Among 13 crystals of two elements, I looked for one with a minimum direct gap of 3.484 eV, within 0.200 eV. I calculated the minimum direct gap with r2SCAN+D4 in VASP 6.6.1, one candidate at a time. Earlier calculations give the volume per atom for all candidates. I list them below.

```
candidate,structure,volume per atom (Å³)
ZnS,zinc blende,19.350
LuN,rock salt,13.079
InP,zinc blende,25.473
Rb2S,antifluorite,38.782
K2O,antifluorite,21.349
Si3N4,I-43d,9.488
BeCl2,CdI2 type,17.515
MgO,rock salt,9.160
BN,zinc blende,5.864
RbF,rock salt,22.229
InTe,R3m,36.300
BaO,NiAs type,20.367
HgCl,I4/mmm,27.526
```

Among crystals of two elements, the earlier calculations mostly pair a larger volume per atom with a smaller minimum direct gap. I applied this rule only to crystals of two elements when choosing the next candidate.

I started with RbF, whose minimum direct gap came out as 6.501 eV. To bring the value down, I turned to a crystal with a larger volume per atom. That was InTe, at 36.300 Å³, which gave 0.760 eV. From a linear estimate through the last two results, the target lies near a volume per atom of 29.624 Å³. The closest remaining candidate is HgCl, at 27.526 Å³. It gave 3.351 eV. This crystal is the one I was looking for, so the search ends here.